Candidates from crystals of two elements with a required band gap

We look for a crystal among 9 crystals of two elements whose band gap is 1.86 eV, to within 0.20 eV. Each candidate is calculated in turn with HSEsol, using VASP. These calculations start from structures that had previously been relaxed with LDA.

The following table lists the candidates together with their known mean atomic mass.

```json
[
  {"candidate": "BP (wurtzite)", "mean atomic mass (u)": 21},
  {"candidate": "SrS (rock salt)", "mean atomic mass (u)": 60},
  {"candidate": "TiO2 (P3_121)", "mean atomic mass (u)": 27},
  {"candidate": "HgH2 (rutile)", "mean atomic mass (u)": 68},
  {"candidate": "WO3 (ReO3 type)", "mean atomic mass (u)": 58},
  {"candidate": "SiO2 (P3_121)", "mean atomic mass (u)": 20},
  {"candidate": "SiGe3 (R3m)", "mean atomic mass (u)": 61},
  {"candidate": "PbTe (rock salt)", "mean atomic mass (u)": 167},
  {"candidate": "CaH2 (rutile)", "mean atomic mass (u)": 14}
]
```

Since earlier results for crystals of two elements show that a higher mean atomic mass mostly goes with a smaller band gap, the mean atomic mass serves as a guide in this search.

A first calculation, for PbTe, yields 0.95 eV.

This is too low, so a crystal with a lower mean atomic mass is next: HgH2, whose mean atomic mass is 68 u. It gives 1.85 eV.

This crystal therefore meets the requirement, which completes the search.